Problem: for ZnCdSeS (P3m1), which pressure brings the minimum direct gap to 2.49 eV within 0.01 eV? Each trial is a PBE0 calculation in VASP. The geometries come from an earlier relaxation with another method, PBEsol. Runs are possible only at 0, 2, 4 and 6 GPa.

A first run at 2 GPa yields 2.45 eV. This is too low, and one run cannot show which way to go, so a second run is made at 0 GPa. It gives 2.39 eV. The last two runs, joined by a straight line, meet the target at about 3.3 GPa. At 4 GPa, the nearest setting, the result is 2.49 eV. The result meets the target 2.49 eV within the tolerance, so no further run is needed.